We want the mean nearest-neighbour distance of CsI (rock salt) to come to 3.831 Å, give or take 0.001 Å, by changing the biaxial strain in the (111) plane. Each run is a calculation with PBEsol in VASP. Only the following settings are available for runs: 0, +1, +2 and +3 %.

The first run, at 0 %, gives 3.823 Å. Here stretching a crystal usually moves its atoms apart. With the value so far too low, that places the next run at +1 %, and the result there is 3.831 Å. The value falls within the tolerance, so no further runs are needed. In all, the search took two runs.